## Screening crystals that contain tantalum for a target maximum zone-centre phonon frequency without LO shift

Which of 16 crystals that contain tantalum reaches a maximum zone-centre phonon frequency without LO shift of 311.46 cm⁻¹, within 20.00 cm⁻¹? We compute candidates one by one using MACE-MPA-0 in MACE. The mean atomic mass is already known for every candidate:

| candidate | structure | mean atomic mass (u) |
|---|---|---|
| TaNbMo2P4 | Pmm2 | 73.7 |
| TaNbN2 | Pmm2 | 75.5 |
| Ta2V3CN4 | P3m1 | 58.3 |
| KLaTa2O6 | P4/mmm | 63.6 |
| CsLiTa2O6 | Amm2 | 59.8 |
| Hf2TaN | Cmmm | 138.0 |
| HfTaSi2Ge2 | C2 | 93.5 |
| Ta4AlTe4Se4 | F-43m | 121.3 |
| Ta2NbVC4 | P4/mmm | 69.2 |
| TiTa2Ru3 | P-3m1 | 118.8 |
| TaNb3As4 | Cm | 94.9 |
| Sc3Ta3Al2N2 | Amm2 | 76.0 |
| ZrTaSi2 | Pm | 82.1 |
| TiTa2NbCo8 | R3m | 81.2 |
| Ta2VMoC2 | P3m1 | 88.8 |
| TaP | WC type | 106.0 |

Within crystals that contain tantalum, earlier results show that a higher mean atomic mass mostly means a lower maximum zone-centre phonon frequency without LO shift. The search relies on this rule for these crystals only. The calculation for ZrTaSi2, our first pick, gives 411.99 cm⁻¹. We need a lower value and turn to TaNb3As4, with a higher mean atomic mass of 94.9 u. It returns 247.42 cm⁻¹. From the last two results, a straight line places the target at a mean atomic mass of about 89.9 u. Ta2VMoC2, with 88.8 u, lies closest and yields 599.23 cm⁻¹. The linear estimate from the last two results points to a mean atomic mass near 93.8 u. The closest remaining candidate is HfTaSi2Ge2, at 93.5 u. Result: 307.70 cm⁻¹. The result meets the target of 311.46 cm⁻¹, so this crystal is the answer.